# Matching a target longitudinal speed of sound within crystals of four elements

Which of 9 crystals of four elements has a longitudinal speed of sound of 3.1 km/s, within 0.1 km/s? The longitudinal speed of sound is calculated with PET-OMat-S in UPET, one candidate at a time. For each candidate, the table lists the mean nearest-neighbour distance obtained in earlier calculations.

| candidate | mean nearest-neighbour distance (Å) |
|---|---|
| Mn5HgTe4Se2 (P3m1) | 2.6643 |
| YScGa2N4 (Pm) | 2.0221 |
| Zr2Hf2NbN5 (Cm) | 2.2388 |
| BaFe2PbO6 (P4/mmm) | 2.1405 |
| Li6VBr2Cl6 (Fm-3m) | 2.5721 |
| AlGaSbN (Pmc2_1) | 2.1463 |
| KSbN2O8 (R-3) | 1.5570 |
| Ti2FeNiSn2 (P-4m2) | 2.5795 |
| VNi2PtSi4 (Pm) | 2.3314 |

For crystals of four elements, earlier results suggest that a larger mean nearest-neighbour distance usually comes with a lower longitudinal speed of sound, so the choice follows that trend.

1. The search begins with AlGaSbN, and the result is 4.7 km/s.
2. A candidate with a larger mean nearest-neighbour distance should bring the value down. The next one is Ti2FeNiSn2, whose mean nearest-neighbour distance is 2.5795 Å, and it gives 4.8 km/s.
3. The result for Ti2FeNiSn2 moved away from the target, contrary to the rule of thumb. The mean nearest-neighbour distance is therefore not all that determines the result. The search continues. Since the value exceeds the target, we turn to a crystal with a larger mean nearest-neighbour distance, Mn5HgTe4Se2 (2.6643 Å). Its result is 3.1 km/s.

Since this value is within the tolerance of the target, the crystal is the one sought, found after three runs.